**Screening crystals of space group P4/mmm that contain fluorine for a target elastic constant C11**

The search covers 11 crystals of space group P4/mmm that contain fluorine, with the goal of an elastic constant C11 of 357 GPa within 10 GPa. One candidate at a time is calculated with SevenNet-l3i5, run in SevenNet. For each candidate, the formation energy has been computed before. The following table lists these values.

```
candidate  formation energy (eV/atom)
RbNb4O5F                       −2.253
LiNb4O5F                       −2.177
RbKZn2F6                       −2.592
NbSF2                          −2.019
K2ReCl2F4                      −1.697
TaNbO4F2                       −2.764
YHF2                           −2.847
KCuF2                          −1.691
Nb4TlO5F                       −2.072
CsPbIF2                        −1.968
NaCuF2                         −1.818
```

Earlier results for crystals of space group P4/mmm that contain fluorine show that those with a higher formation energy mostly have a lower elastic constant C11. This trend guides the choice of the next candidate.

Starting with RbNb4O5F, we obtain 378 GPa. The result lies above the target, so the next choice is LiNb4O5F, with a higher formation energy of −2.177 eV/atom. This gives 401 GPa. The result for LiNb4O5F went in the opposite direction to what the rule of thumb suggests, so the formation energy is not the whole story. We go on with the search. As the result exceeds the target, we turn to a crystal with a higher formation energy, namely Nb4TlO5F (−2.072 eV/atom), which yields 352 GPa. The result falls within the tolerance, so this crystal is the one sought, found after three runs.